Target band gap of RbCl (rock salt): search over the share of Rb replaced by Ag

At which share of Rb replaced by Ag does RbCl (rock salt) reach a band gap of 0.678 eV, within 0.090 eV? This is answered with PBEsol calculations in VASP. Only the settings 0, 25, 50, 75 and 100 % are available for calculation.

The search starts at 25 %, which gives 1.810 eV. Too high a value results. A second run at 75 % is made to find the direction and gives 0.952 eV. A linear estimate from the last two runs places the target near 91 %. The run at 100 %, the nearest available setting, gives 0.722 eV. The target is met within the tolerance. The search ends with this run.